Calculations with r2SCAN, performed in the unnamed plane-wave code, are used to determine the share of Ni replaced by Pd at which the lattice parameter c of Ni3C (R-3c) equals 14.13 Å to within 0.04 Å. Within this study, a crystal can be evaluated at 0, 16.7, 50, 83.3 and 100 % only.

The initial setting is 16.7 %. This gives 13.10 Å. This is below the target, and a single run does not show in which direction to move. A second run is therefore made at 83.3 %, giving 14.02 Å. The previous step went the right way without going far enough. A run at 100 %, beyond it, yields 14.20 Å. Although 14.13 Å lies between the results for 83.3 % and 100 %, which are adjacent among the available settings, neither result falls within the tolerance. Of the two, 100 % comes closest, with 14.20 Å. Interpolating linearly gives an estimate of about 94 %.